Adjusting the density of MgO (rock salt) by biaxial strain in the (001) plane

The question for MgO (rock salt) is at which biaxial strain in the (001) plane its density reaches 3.49 g/cm³, within 0.01 g/cm³. We answer it with PET-OMAD-S calculations in UPET. It is worth keeping in mind that the runs are limited to a fixed set of settings, namely -1.6, -0.8, 0, +0.8 and +1.6 %.

The first run, at 0 %, gives 3.57 g/cm³.
Our current result is too high. We know from physics that stretching a crystal usually lowers its density. This points to +0.8 % as the next setting, and the calculation gives 3.53 g/cm³.
From a straight line through the two latest points, the target should lie near +1.60 %. The closest setting available, +1.6 %, yields 3.49 g/cm³.
The result therefore meets the target of 3.49 g/cm³ within the tolerance, and we end the search.